### RhIr (Pmmm): volume per atom as a function of strain along [001] under uniaxial stress

This entry seeks the strain along [001] under uniaxial stress at which RhIr (Pmmm) has a volume per atom of 14.16 Å³. A deviation of 0.01 Å³ is accepted. The runs use PBE in Quantum ESPRESSO. Runs are available only at the following settings: -1.5, -1, -0.5 and 0 %.

The first run, at 0 %, gives 14.28 Å³. The result up to now is too high. The relevant fact is that stretching a crystal usually gives it more volume. This points toward -1 %. At -1 % the value is 14.20 Å³. By a linear estimate, the target lies near -1.50 %. The next run uses -1.5 %, which is nearest. It gives 14.16 Å³. This lies within the tolerance, and the search ends.